The question is which of 11 films with (110) faces has an ionisation energy within 0.10 eV of 8.13 eV. Calculations with PBE0@PBE in GPAW are made for one candidate after another. Each crystal structure had first been relaxed using PBEsol. Earlier calculations provide the band gap of the candidates. The following table summarises them.

\begin{tabular}{lrrr}
\hline
candidate & crystal structure & film & band gap (eV) \\
\hline
GaAlN2(110) & P4/mmm & 6.2 Å & 2.3 \\
ZnS(110) & zinc blende & 13.3 Å & 4.3 \\
AlAs(110) & – & 8 Å, As at the surface & 2.4 \\
Al7Sb2As5(110) & – & 14 Å, Sb at the surface & 1.5 \\
Si2N2O(110) & Cmc2\_1 & 18.8 Å & 6.1 \\
RbBr(110) & rock salt & 4.8 Å & 5.9 \\
PtSnS4(110) & Imma & 10.2 Å & 2.0 \\
SiCO4(110) & C222\_1 & 4.4 Å & 9.1 \\
ZnSe(110) & zinc blende & 8.0 Å & 3.6 \\
Si3Ge2(110) & C2/m & 7.7 Å, H-capped & 2.8 \\
Ge2SnPb3Te6(110) & – & 10 Å, Ge at the surface & 1.3 \\
\hline
\end{tabular}

Within films with (110) faces, earlier results show a trend. Those whose band gap is larger mostly have an ionisation energy that is higher. This trend guides which candidate is taken next.

The first calculation is for Al7Sb2As5(110). It yields an ionisation energy of 5.45 eV. Being below the target, this calls for a candidate with a larger band gap. RbBr(110), at 5.9 eV, gives 7.01 eV. A straight line through the last two points indicates a band gap of about 9.1 eV, and SiCO4(110), whose band gap of 9.1 eV is the nearest among the rest, returns 10.37 eV. A straight line through the last two results puts the target at a band gap of about 7.0 eV. Of the crystals left, Si2N2O(110) comes nearest (6.1 eV) and gives 8.11 eV. The result meets the target of 8.13 eV within the tolerance. This crystal is the one sought, and the search ends after four runs.